### Adjusting the pressure to obtain a target shortest interatomic distance for InSb (zinc blende)

To locate the pressure giving a shortest interatomic distance of 2.625 Å (within 0.020 Å) for InSb (zinc blende), a series of LDA calculations was run in the unnamed plane-wave code. The grid of settings comprised -2, -1, 0, 0.9, 2.1, 9, 15, 22.5 and 30 GPa only.

The search began at 0 GPa, where the value was 2.793 Å. The result was too high. It is known that pressure usually brings the atoms closer together. The search therefore moved to 2.1 GPa, and this run gave 2.755 Å.

The straight line through the previous two runs crossed the target at about 9.28 GPa. At 9 GPa, the setting nearest to this, the value was 2.667 Å. A straight line through the last two runs reached the target at about 12.29 GPa. The nearest available setting was 15 GPa, which gave 2.613 Å. This was within the tolerance, and the search ended.